The task is to find the share of Ge replaced by Sn at which the lattice parameter b of ZnGeO3 (Ibam) reaches 10.1848 Å, within 0.0400 Å. This is answered by calculations with PBE in VASP. Only the settings 0, 25, 50, 75 and 100 % are available for the runs.

The search begins at 0 %, where the result is 10.0752 Å. The first run, at the extreme setting, gave a value that was too low, which leaves only one direction open. The run at 25 % comes next and yields 10.1697 Å. The result agrees with the target of 10.1848 Å within the tolerance, so the search is complete after two runs.